## Finding the thickness of a film with (010) faces at which OsP2 (Pnnm) reaches a set mean nearest-neighbour distance

The aim is the thickness of a film with (010) faces at which the mean nearest-neighbour distance of OsP2 (Pnnm) comes to 2.2590 Å, within 0.0007 Å. The runs use r2SCAN in VASP 6.6.1. Only the settings 8.8, 11.8, 14.7 and 17.7 Å can be computed.

Run one, at 8.8 Å: 2.2450 Å.

The opening run, at an extreme setting, gave too low a value. That leaves settings on a single side. Next is 14.7 Å, with a result of 2.2558 Å.

Still short of the target after a step in the right direction. Going on to 17.7 Å gives 2.2591 Å.

That result meets the target of 2.2590 Å within the tolerance. The search stops after three runs.